Al2AsP (P-4m2): the biaxial strain in the (001) plane that gives a chosen longitudinal speed of sound

The question here is the biaxial strain in the (001) plane at which the longitudinal speed of sound of Al2AsP (P-4m2) comes to 6.52 km/s, within 0.02 km/s. It is answered by calculations with PBEsol in Quantum ESPRESSO. Calculations can be done at 0, +1.5, +3 and +4.5 % and at no other setting.

The search begins at 0 %, with a result of 6.67 km/s. A value that is too high at the outermost setting leaves a single direction open. The search therefore continues with +1.5 % and obtains 6.58 km/s. A straight line through the last two runs reaches the target at about +2.5 %. The nearest setting available is +3 %, which gives 6.49 km/s. Since +1.5 % and +3 % are neighbours and their results bracket 6.52 km/s without either falling within the tolerance, the search stops here. Of the two, +3 % is closer, at 6.49 km/s, and a straight line between them meets the target at about +2.5 %.